The question was at which biaxial strain in the (001) plane the in-plane stress of TaNbP2 (Pc) would reach 3.8 GPa, within 0.8 GPa, and we answered it with PET-OMat-S+D3(BJ) calculations in UPET. Only the settings -2, -1, +1 and +2 % are admissible for the calculations.

Our first try was at +2 %, which came out at 7.6 GPa. Since more stretching needs more tensile stress, and our value was too high, we went to -1 % next. It came out at -4.0 GPa. We drew a straight line through the last two points, which hit the target near +1.0 %. We ran at +1 %, the closest setting we had, and got 4.0 GPa. This was close enough to 3.8 GPa, so no further runs were needed.